At what strain along [001] under uniaxial stress does LuScTa2O8 (P2) have a band gap of 3.955 eV, within 0.006 eV? PBEsol runs in SIESTA 5.4.2 are used to find out. Before these calculations, all structures had been relaxed with PBE. The available settings are -1.5, 0, +1.5 and +3 %, and nothing in between can be run.

At 0 %, the first result is 3.925 eV.

Too low so far. With a single point the direction is unknown, so +1.5 % is tried next, giving 3.886 eV.

The last two results, joined by a straight line, point to about -1.2 %. At -1.5 %, the closest setting, the value is 3.957 eV.

Close enough to 3.955 eV. The search stops after three runs.